Our goal is a volume per atom of 21.810 Å³, within 0.600 Å³, among 12 crystals of two elements. We run MACE-MPA-0+D3(BJ) in MACE on one candidate at a time. Before starting, here is the mean atomic mass of every candidate, taken as known.

| candidate | mean atomic mass (u) |
|---|---|
| ZnTe (P6_222) | 96.5 |
| Si3N4 (P31c) | 20.0 |
| GeS2 (P4_2/nmc) | 45.6 |
| Sc2O3 (Ia-3) | 27.6 |
| InP (zinc blende) | 72.9 |
| SnO2 (Imma) | 50.2 |
| SnS2 (Ibam) | 60.9 |
| In2S3 (Cc) | 65.2 |
| HgO (zinc blende) | 108.3 |
| BeSe (zinc blende) | 44.0 |
| GaO (I4/mmm) | 42.9 |
| CaB6 (Pm-3m) | 15.0 |

Within crystals of two elements, earlier results link the two properties. Crystals with a higher mean atomic mass mostly have a larger volume per atom, and we pick the next candidate with this in mind.

The search begins with InP. Its volume per atom is 25.965 Å³. To bring the result down, we choose SnO2, whose mean atomic mass of 50.2 u is lower. Its result is 21.840 Å³. This crystal meets the target of 21.810 Å³ within the tolerance, so we stop after two runs.